This page records a search for the strain along [110] under uniaxial stress that brings the density of Fe2CoNi (P4mm) to 8.247 g/cm³ (tolerance 0.010 g/cm³), using PET-OMat-S as implemented in UPET 0.3.1. The setting may take the values 0, +1.5, +3 and +4.5 % and no others.

The value obtained at 0 %, the starting point, is 8.317 g/cm³.

So far the value is too high. It is known that stretching a crystal usually lowers its density. The search therefore continues with +1.5 %, and the result is 8.250 g/cm³. As this lies within the tolerance around the target value, 8.247 g/cm³, the search stops here after two runs.